Target: a density of 1.97 g/cm³ ± 0.01 g/cm³ for SiO2 (P6_3/mmc). The setting varied is share of Si replaced by Ti, and each run is an r2SCAN calculation in VASP 6.6.1. The available settings are limited to 0, 25, 50, 75 and 100 %.

The search begins at 75 %, which yields 1.86 g/cm³. This is too low, and a single run does not show which direction to take, so a second run is made at 100 %. It gives 1.82 g/cm³.

On a straight-line estimate the target falls at about 6 %, so the next run is at the nearest setting, 0 %. It gives 1.97 g/cm³. This meets the target within the tolerance, and the search finished after three runs.